### Finding the share of Hf replaced by Zr that gives HfSe3 (P2_1/m) a chosen lattice parameter c

Using r2SCAN+rVV10 in the unnamed code, we look for the share of Hf replaced by Zr that brings the lattice parameter c of HfSe3 (P2_1/m) to 9.4861 Å, with a tolerance of 0.0010 Å. The available settings are limited to 0, 25, 50, 75 and 100 %.

At 50 %, the first calculation yields 9.4784 Å. Too low so far. To see which way the value moves, we make a second run at 0 %, which gives 9.4645 Å.

From a straight line through the previous two runs, the estimate is about 78 %. The next run is at 75 %, as near to it as we can get, giving 9.4863 Å. This lies within the tolerance around the target of 9.4861 Å, and the search stops after three runs.